We want to find the pressure at which the lattice parameter c of ZrTiN2 (P4/mmm) comes to 4.3997 Å, to within 0.0020 Å, using r2SCAN calculations in VASP 6.6.1. The setup allows runs at 0, 1.5, 3 and 6 GPa only, and nothing in between.

The first run, at 0 GPa, gives 4.4292 Å. Our current value was too high. Physics helps here: pressure usually shortens the lattice parameters. That fixes the side of the next setting, 3 GPa, and the run there gave 4.4133 Å. From a linear estimate through the last two points, the target lies near 5.6 GPa. We ran the closest available setting, 6 GPa, and obtained 4.3983 Å. That meets the target of 4.3997 Å within the tolerance, which ends the search after three runs.

The following table gives every run from this report, listed in the order in which it was done.

```
pressure (GPa)   c (Å)
0               4.4292
3               4.4133
6               4.3983
```